For Sr2CaF6 (Immm), the biaxial strain in the (001) plane giving a minimum direct gap of 6.74 eV within 0.01 eV is located with PBEsol calculations in VASP 6.6.1. Calculations can be carried out only at 0, +1.2, +2.4 and +3.6 %.

The calculation at 0 % yields 6.97 eV.

With the end of the range already tried and found too high, the remaining settings all lay on one side. Of these, +1.2 % was chosen next. It gave 6.93 eV.

Not far enough yet. The next run is made further on, at +2.4 %, and gives 6.85 eV.

The linear estimate based on the last two runs is +4.0 %. Taking the nearest available setting, +3.6 %, yields 6.74 eV.

This is within the tolerance, and the search ends.